## Selecting a crystal by shear modulus from among crystals that contain strontium

This workflow searches 16 crystals that contain strontium for a shear modulus of 73 GPa, accepting results within 3 GPa. Each candidate is calculated in turn with SevenNet-0 in SevenNet 0.13.0.

For reference, the table below lists the formation energy of every candidate, taken from earlier calculations.

| candidate | formation energy (eV/atom) |
|---|---|
| BaSr2Hf3O9 (P4/mmm) | −3.407 |
| BaSr2PbHF7 (Pm) | −3.115 |
| SrEuSe2 (P4/mmm) | −2.065 |
| SrHf2PbO6 (Amm2) | −3.017 |
| BaSrPb2HF7 (Amm2) | −2.740 |
| KSrHfBiO6 (P4_2/mmc) | −2.262 |
| K2Ba3Sr3 (R3m) | 0.084 |
| RbSrAu10 (P6/mmm) | −0.320 |
| Sr5CaGeSnO2 (Amm2) | −1.514 |
| CsSrH3 (cubic perovskite) | −0.420 |
| BaSrZr2O6 (Fm-3m) | −3.243 |
| BaSr2Ti3O9 (P-3m1) | −3.160 |
| Sr6SnPbO2 (Fm-3m) | −1.520 |
| Sr2TaSnO6 (P4/mmm) | −2.571 |
| BaSrHf2O6 (Cmmm) | −3.411 |
| Sr2HfTiO6 (Fm-3m) | −3.288 |

Among crystals that contain strontium, a higher formation energy has mostly gone with a lower shear modulus in earlier results. The search uses this to decide which candidate to try.

We begin with K2Ba3Sr3, which gives 5 GPa. Since the value is too low, SrEuSe2 is tried next because of its lower formation energy of −2.065 eV/atom. Its result is 23 GPa. As the value falls short of the target, a crystal with a lower formation energy is chosen next. This is BaSrHf2O6, at −3.411 eV/atom, and the result is 94 GPa. The last two results, joined by a straight line, indicate a formation energy of around −3.013 eV/atom. The closest candidate still available is SrHf2PbO6 (−3.017 eV/atom). Its result is 75 GPa. The value is close enough to 73 GPa, so this is the crystal required.